A search among crystals that contain arsenic for a prescribed band gap

For 14 crystals that contain arsenic, the band gap is computed candidate by candidate with r2SCAN in the unnamed code until one reaches 1.3 eV within 0.1 eV.

The following table lists the known mean atomic mass of each candidate.

| candidate | structure | mean atomic mass (u) |
|---|---|---|
| Sr6Li2SbAsO12 | R-3 | 42.2 |
| HgAsSe2 | R-3m | 108.4 |
| Mg6SbAs3 | R-3m | 49.2 |
| GeAs2Te2S2 | I-4m2 | 77.4 |
| In4As3P | P-43m | 89.4 |
| GaNi5As | P4/mmm | 62.6 |
| Al5GaAs3P2N | Cm | 42.1 |
| Ta6As5P | P-62m | 124.3 |
| Nb2As3P | Cm | 73.6 |
| LiMnAsO4 | Pnma | 28.7 |
| Tl3AsSe3 | R3m | 132.1 |
| CaInAsO | P6_3mc | 61.5 |
| Ga4SbAsP2 | Amm2 | 67.2 |
| GaInSbAs | P222_1 | 95.3 |

Previous results for crystals that contain arsenic establish a tendency for the band gap to be smaller where the mean atomic mass is higher. The search makes use of this.

The first candidate, Sr6Li2SbAsO12, gives a band gap of 3.8 eV. This is above the target, so the next candidate has a higher mean atomic mass: Ta6As5P, with a mean atomic mass of 124.3 u. It gives 0.0 eV. A linear estimate in mean atomic mass gives about 96.2 u. The best match left is GaInSbAs (95.3 u), with 0.0 eV. The value falls short of the target. CaInAsO, whose mean atomic mass is lower at 61.5 u, is calculated next. It gives 1.3 eV. This crystal is therefore identified as the one sought, and no further candidates are examined.